The pressure at which the density of BaMoO4 (I4_1/a) reaches 5.785 g/cm³, within 0.040 g/cm³, is sought by calculations with PBEsol in GPAW 26.7.0. Calculations are available for 0, 3, 6 and 12 GPa only.

Starting at 0 GPa, a value of 5.007 g/cm³ is obtained. The result is too low, and pressure raises the density. The next setting is therefore 6 GPa, for which 5.418 g/cm³ is obtained.

A linear estimate from the last two runs places the target at about 11.4 GPa, so the nearest available setting, 12 GPa, is used. It gives 5.758 g/cm³. This is within the tolerance, and the search is ended.